The goal is a mean nearest-neighbour distance of 2.3580 Å for Y3BePS4 (P-43m), within 0.0020 Å. We vary the biaxial strain in the (001) plane and calculate with PET-MAD-S 1.6 in UPET. Calculations are available only at -4.5, -3, -1.5 and 0 %.

Run one uses 0 % and gives 2.3817 Å.

The value so far is too high. Since stretching a crystal usually moves its atoms apart, the next run uses -3 %. It gives 2.3593 Å. It matches the target of 2.3580 Å within the tolerance. No further runs are needed.